**A search of crystals that contain selenium by maximum zone-centre phonon frequency without LO shift**

I used PBE in GPAW 26.7.0 to find which of 13 crystals that contain selenium reaches a maximum zone-centre phonon frequency without LO shift of 88.82 cm⁻¹. The tolerance was 10.00 cm⁻¹, and each run covered one candidate.

I looked up the mean nearest-neighbour distance for each candidate in earlier calculations. The table below lists them.

<table>
<tr><th>candidate</th><th>structure</th><th>mean nearest-neighbour distance (Å)</th></tr>
<tr><td>CeSeO</td><td>half-Heusler</td><td>2.74</td></tr>
<tr><td>Li3PSe2S2</td><td>Fmm2</td><td>2.27</td></tr>
<tr><td>Mg4Te3Se</td><td>P-43m</td><td>2.70</td></tr>
<tr><td>Zn2CdSe2S</td><td>I-4m2</td><td>2.47</td></tr>
<tr><td>BeCd2Se2S</td><td>Imm2</td><td>2.35</td></tr>
<tr><td>InSe</td><td>I4/mcm</td><td>2.84</td></tr>
<tr><td>MnFeSe2</td><td>P-3m1</td><td>2.52</td></tr>
<tr><td>MgCd3Se2S2</td><td>P3m1</td><td>2.58</td></tr>
<tr><td>ZnPbTeSe</td><td>P3m1</td><td>2.67</td></tr>
<tr><td>HfSe2</td><td>I-42d</td><td>2.53</td></tr>
<tr><td>CaGa2Se4</td><td>I-4</td><td>2.52</td></tr>
<tr><td>InSe</td><td>rock salt</td><td>2.96</td></tr>
<tr><td>SrAgHSe</td><td>P4/nmm</td><td>2.65</td></tr>
</table>

The choice was guided by earlier results for crystals that contain selenium. In those, a larger mean nearest-neighbour distance mostly came with a lower maximum zone-centre phonon frequency without LO shift.

MnFeSe2 came first. Its maximum zone-centre phonon frequency without LO shift is 219.81 cm⁻¹. Too high, so I picked SrAgHSe, whose mean nearest-neighbour distance is larger at 2.65 Å. Its result is 843.86 cm⁻¹. The rule of thumb doesn't hold for SrAgHSe. Its result moved away from the target, so mean nearest-neighbour distance is not the whole story. Since the value is above the target, a crystal with a larger mean nearest-neighbour distance comes next. InSe (rock salt), whose mean nearest-neighbour distance is 2.96 Å, yields 85.01 cm⁻¹. This is the one. The search among the crystals stops here.